### Finding the shear strain between [010] and [100] that gives Al5GaSb6 (Pm) a chosen mean nearest-neighbour distance

Using PET-OMAD-S in UPET, we look for the shear strain between [010] and [100] at which Al5GaSb6 (Pm) reaches a mean nearest-neighbour distance of 2.649 Å, allowing a deviation of 0.001 Å. We cannot choose the setting freely, because runs are possible only at 0, +1.12, +2.25 and +3.38 %.

The search begins at 0 %, where the value is 2.658 Å. Since the first run, made at the end of the range, gave a value that was too high, every setting that could lower it lies on the same side. We take +2.25 % next and find 2.653 Å. A linear estimate based on the last two runs places the target at roughly +4.1 %. At +3.38 %, the closest setting we can use, the result is 2.649 Å. This is within the tolerance of the target, so the search ends here.

For reference, the runs described in this section are gathered below, listed in the order in which they were performed.

| strain (%) | mean nearest-neighbour distance (Å) |
|---|---|
| 0 | 2.658 |
| 2.25 | 2.653 |
| 3.38 | 2.649 |